# Setting the transverse speed of sound of Si3Sn (P3m1) by adjusting the share of Sn replaced by Ge

Problem: at which share of Sn replaced by Ge does the transverse speed of sound of Si3Sn (P3m1) reach 3.64 km/s, within 0.05 km/s? I answer this with PBEsol calculations in the unnamed code. The settings available to me are 0, 33.3, 66.7 and 100 %, and nothing in between.

A first run at 100 % yields 4.31 km/s.

Starting from the extreme setting gave a value that is too high, so I move inward to 66.7 %. The result is 4.04 km/s.

Since the last step helped but did not reach the target, I go further, to 33.3 %. The result is 3.66 km/s.

That is within tolerance: 33.3 % gives 3.66 km/s. I made three runs to get here.